# Defect formation energy of magnesium vacancies: search for a target value

Among 9 magnesium vacancies, one with a defect formation energy of 8.10 eV, to within 0.20 eV, is sought. Each candidate is calculated in turn with PBEsol in VASP.

Earlier calculations provide the outward shift of the neighbours of all candidates. They are listed here.

\begin{tabular}{lrrr}
\hline
candidate & crystal structure & defect & mean outward shift of neighbours (Å) \\
\hline
Mg6SnAs & Amm2 & Mg vacancy (next to 2 As and 10 Mg), cell of 31 atoms & -0.193 \\
SrMgSe2 & R-3m & Mg vacancy, −1.5\% biaxial strain in the (0001) plane, cell of 27 atoms & 0.134 \\
MgSc2O4 & spinel & Mg vacancy, cell of 27 atoms & 0.177 \\
MgSiN2 & I-42d & Mg vacancy, cell of 31 atoms & 0.163 \\
MgMoH2O5 & P-1 & Mg vacancy, cell of 35 atoms & 0.001 \\
MgCdSe2 & I-42d & Mg vacancy, cell of 31 atoms & -0.172 \\
MgGaInO4 & R3m & Mg vacancy, cell of 27 atoms & 0.134 \\
MgZn3O4 & P3m1 & Mg vacancy, −2\% biaxial strain in the (0001) plane, cell of 31 atoms & 0.168 \\
Mg2GeO4 & spinel & Mg vacancy, cell of 27 atoms & 0.100 \\
\hline
\end{tabular}

Among magnesium vacancies, a larger outward shift of the neighbours has mostly gone with a higher defect formation energy in earlier results. The search uses this to pick the next candidate.

1. For the Mg vacancy in Mg6SnAs, the first candidate, the defect formation energy comes out as 0.20 eV.
2. With the value too low, the next candidate is the Mg vacancy in MgZn3O4, with a larger outward shift of the neighbours (0.168 Å). It yields 8.14 eV.

This is the crystal that was looked for, and the search ends.